The aim is to identify, among 11 crystals that contain zinc, one whose shear modulus equals 25.75 GPa within 1.00 GPa. Each candidate is calculated separately in UPET using PET-OMAD-S. The mean nearest-neighbour distance of each candidate is known from earlier calculations and is listed below.

```
candidate     structure  mean nearest-neighbour distance (Å)
Zn6TeS5            P31m                               2.3432
ZnCu2GeSe4        I-42m                               2.3855
Mg2Zn2CdTe5       I-4m2                               2.7039
ZnCdC2O6            R-3                               1.4728
ZnPbAsP      I2_12_12_1                               2.4461
ZnPb4TeSe4         P3m1                               2.7933
Zn4C3              R-3m                               2.0180
ZnInBiTe            R3m                               2.7429
ZnHgSe2             R3m                               2.4951
Zn2HgTe2Se         P3m1                               2.5672
Zn2GeSnP4           I-4                               2.3668
```

Among crystals that contain zinc, earlier results indicate that a larger mean nearest-neighbour distance mostly goes with a lower shear modulus. The choice of candidates follows this trend.

Zn2HgTe2Se is taken as the starting candidate, and its shear modulus is found to be 19.25 GPa. This lies below the target. With its smaller mean nearest-neighbour distance of 2.3668 Å, Zn2GeSnP4 is calculated next and gives 40.90 GPa. Linear estimation from the two latest results points to a mean nearest-neighbour distance near 2.5070 Å. The remaining candidate closest to this is ZnHgSe2 (2.4951 Å), for which the result is 19.65 GPa. The straight line defined by the last two results meets the target at a mean nearest-neighbour distance of approximately 2.4583 Å. The next calculation is therefore for ZnPbAsP, whose mean nearest-neighbour distance of 2.4461 Å is the closest available, and it gives 21.59 GPa. With the value too low, ZnCu2GeSe4 is chosen next for its smaller mean nearest-neighbour distance of 2.3855 Å. The calculation returns 26.40 GPa. This crystal therefore meets the target of 25.75 GPa within the tolerance and is the one sought.